The aim is to locate the biaxial strain in the (0001) plane for which ZnGaPS (R3m) has a band gap of 1.788 eV, accurate to 0.008 eV, and SIESTA 5.4.2 calculations at the WC level serve this purpose. Because runs can be performed only at -1.5, -1, -0.5 and 0 %, the discussion that follows is confined to these settings.

The opening run is made at 0 % and returns 1.844 eV. A value that is too high at the very end of the range leaves only the settings on one side to be tried, and the search accordingly moved to −1 %, where the result was 1.737 eV. The last two results, joined by a straight line, point to a setting of about −0.52 %. The nearest one, −0.5 %, gives 1.793 eV. The search is complete after three runs: −0.5 % gives 1.793 eV, which meets the target.